The mean nearest-neighbour distance of TaCo3 (Cu3Au type) is to be brought to 2.5370 Å, within 0.0007 Å, by adjusting the pressure. Each run is a PBEsol calculation in VASP 6.6.1. Results can be obtained at 0, 1.5, 3 and 4.5 GPa and at no other setting.

A first run at 3 GPa gives 2.5278 Å. Given that pressure usually brings the atoms closer together, a value that is too low points towards 1.5 GPa. The run at that setting gives 2.5322 Å. A linear estimate from the last two results places the target near -0.1 GPa. The closest setting that can be used is 0 GPa, which yields 2.5368 Å. The result meets the target within the tolerance, and the search stops here, after three runs.